Among 12 crystals of space group Cm that contain carbon, we look for a crystal whose minimum optical phonon frequency equals 194.55 cm⁻¹ within 7.00 cm⁻¹. Each candidate is calculated in turn with PET-OMat-S in UPET.

For each candidate, the bulk modulus is known from earlier calculations and appears in the table below.

| candidate | bulk modulus (GPa) |
|---|---|
| Ge3C | 85 |
| GePb2C | 40 |
| Nb3VC2N2 | 295 |
| Si5Ge4PbC2 | 82 |
| TaMo2CN2 | 348 |
| ZrSi5Ge4C2 | 88 |
| Sc3CoBC3 | 164 |
| TaNb3C2N2 | 233 |
| ZrNb3C2 | 178 |
| TaMo3CN | 254 |
| GePb3C2 | 58 |
| Si3Sn2C3 | 117 |

In earlier results for crystals of space group Cm that contain carbon, the minimum optical phonon frequency is mostly higher where the bulk modulus is higher. This guides which candidate we examine next.

A first calculation for Nb3VC2N2 gives 170.38 cm⁻¹. This is too low, so we turn to a crystal with a higher bulk modulus: TaMo2CN2, with 348 GPa, gives 194.68 cm⁻¹. This crystal is the one sought, and the search ends.